**Biaxial strain in the (0001) plane as a control of the in-plane stress in Sb (R-3m)**

Using PBE+D3 in CP2K 2026.2, we search for the biaxial strain in the (0001) plane at which Sb (R-3m) has an in-plane stress of -2.0 GPa, to within 0.2 GPa. Calculations are available only at -2, -1, +1 and +2 %.

Starting at +2 %, we obtain 1.9 GPa. The value so far is too high. Since more stretching needs more tensile stress, the next run used +1 %, which gave 1.0 GPa.

A straight line through the two most recent points meets the target near -2.3 %. The run at -2 %, the nearest possible setting, yields -1.9 GPa. The target of -2.0 GPa is thus met within the tolerance, and the search stops here.

For reference, the table gives all runs in the sequence in which they were performed.

| strain (%) | in-plane stress (GPa) |
|---|---|
| 2 | 1.9 |
| 1 | 1.0 |
| -2 | -1.9 |